Which share of I replaced by Br gives CdHg3I8 (Pmm2) the lattice parameter b we want

Here's the question. At what share of I replaced by Br does the lattice parameter b of CdHg3I8 (Pmm2) reach 8.499 Å, within 0.020 Å? We answer it with PBE+D3(BJ) calculations in VASP. Runs are possible at 0, 37.5, 62.5, 75 and 100 %. That's the full list.

We start at 100 %. That gives 8.359 Å.

The first run used the extreme setting. Its value came out too low. That leaves one direction. We try 62.5 % and get 8.508 Å.

Close enough to 8.499 Å. We can stop.

Between the runs, an interpolation puts exactly 8.499 Å near 64.8 %.